# Selecting among sheets that contain scandium by ionisation energy

Which of 8 sheets that contain scandium has an ionisation energy of 5.412 eV, within 0.100 eV? The ionisation energy is calculated with PBE in VASP 6.6.1, one candidate at a time. Earlier calculations provide the mean nearest-neighbour distance of all candidates. They are listed here.

\begin{tabular}{lr}
\hline
candidate & mean nearest-neighbour distance (Å) \\
\hline
Sc4Se3S3 & 2.57 \\
Sc2Ge2S5 & 2.61 \\
Sc2Te2Se & 2.84 \\
Sc2Bi2Te2SeS3 & 2.70 \\
LiScCl4 & 2.50 \\
ScBiS3 & 2.56 \\
ScInBiSbTe6 & 2.94 \\
ScCl3 & 2.51 \\
\hline
\end{tabular}

The choice among sheets that contain scandium is guided by earlier results. Within sheets that contain scandium, a larger mean nearest-neighbour distance mostly comes with a lower ionisation energy. A first calculation for Sc2Ge2S5 yields 6.083 eV. With the value too high, the next candidate is Sc2Bi2Te2SeS3, with a larger mean nearest-neighbour distance (2.70 Å). It yields 5.899 eV. By a straight line through the two latest results, the target lies near a mean nearest-neighbour distance of 2.94 Å. The nearest remaining candidate is ScInBiSbTe6, with 2.94 Å, which gives 5.155 eV. A straight line through the last two points suggests a mean nearest-neighbour distance of about 2.86 Å, so Sc2Te2Se, with 2.84 Å, is next. It gives 5.281 eV. The results so far and the rule guiding the search place the wanted crystal at a mean nearest-neighbour distance between 2.70 Å and 2.84 Å. No untried candidate falls in this range. The closest result was that of Sc2Te2Se, at 5.281 eV.